## Volume per atom screening across crystals of space group Pm

Among 13 crystals of space group Pm, I searched for a volume per atom of 15.92 Å³ within 0.20 Å³, running SevenNet-0 in SevenNet 0.13.0 for one candidate at a time.

For guidance, the known mean atomic mass of every candidate is listed below.

```
candidate,mean atomic mass (u)
Fe3CoB4,33.71
HfTiSiGe,81.77
Co3IrSiGe,78.29
CoPdSiGe,66.52
Co6PdIr3,103.67
Al5In3N8,36.96
Co3PdSiGe,63.99
Si3Ge2SnN8,32.88
Pt4Si3Ge,117.15
Ni2PdIrGe4,88.32
Si7SnC8,25.71
BeGeAsP,46.88
Zn3Ni4Si3,51.52
```

Earlier results for crystals of space group Pm show that those with a higher mean atomic mass mostly have a larger volume per atom. That guides the choice here.

Co3IrSiGe first: 12.15 Å³. Since the value is too low, a higher mean atomic mass is needed. Pt4Si3Ge, with 117.15 u, gives 15.95 Å³. This crystal meets the target within the tolerance. Total: two runs.